At which biaxial strain in its plane does the mean nearest-neighbour distance of Hg3AsSe4I (single layer) come to 2.5544 Å, within 0.0005 Å? To answer this, PBEsol calculations are run in VASP 6.6.1 at several settings. No run can be made at settings other than 0, +0.5, +1 and +2 %.

The first run, at 0 %, gives 2.5521 Å.

So far the value is too low. It is known that stretching a crystal usually moves its atoms apart, and this points to +0.5 % as the next setting. The run there returns 2.5546 Å.

This result is within the tolerance, so the search ends here.

An interpolation between the runs puts the point of exactly 2.5544 Å at about +0.460 %.